We now seek, among 9 crystals that contain tin, a crystal with a volume per atom of 27.3 Å³, allowing 0.6 Å³. The volume per atom is obtained with revPBE in SIESTA 5.4.2 for one candidate after another.

Before any calculation, we have the mean atomic mass of each candidate, as listed below.

| candidate | mean atomic mass (u) |
|---|---|
| AuPdSn8 (C222) | 125.31 |
| CaTi2SnO6 (P4/mmm) | 35.05 |
| SnPbO3 (cubic perovskite) | 74.78 |
| InAuSn3 (Cc) | 133.58 |
| Zr2GeSn (P3m1) | 93.45 |
| Sn2SeS (Pmm2) | 87.11 |
| LuGaSn (Imma) | 121.13 |
| Si3SnO8 (P2/m) | 27.58 |
| InSn (P4/mmm) | 116.76 |

In earlier results for crystals that contain tin, the crystals whose mean atomic mass is higher mostly have a volume per atom that is larger. This trend guides the choice.

First we calculate LuGaSn, which gives 24.2 Å³. Since the value is too low, the next candidate is InAuSn3, with a higher mean atomic mass of 133.58 u. Its result is 27.2 Å³. This crystal is therefore the one we were looking for.